Choice of the biaxial strain in the (001) plane for a wanted mean nearest-neighbour distance in GeSn (zinc blende)

The biaxial strain in the (001) plane is sought at which the mean nearest-neighbour distance of GeSn (zinc blende) reaches 2.659 Å, within 0.003 Å. This is answered by calculations with PBEsol in VASP. No settings other than -3, -1.5, 0, +1.5 and +3 % can be used for the runs.

First, -3 % is tried. It gives 2.620 Å.

0 % is chosen next. The reason is that the current value is too low and stretching a crystal usually moves its atoms apart. The run at 0 % gives 2.647 Å.

A straight line through the last two runs reaches the target at about +1.3 %. The nearest available setting is +1.5 %. It gives 2.661 Å.

The tolerance is met, so no further runs are needed.

The table below lists each run from the text above. The order is that in which the runs were made.

| strain (%) | mean nearest-neighbour distance (Å) |
|---|---|
| -3 | 2.620 |
| 0 | 2.647 |
| 1.5 | 2.661 |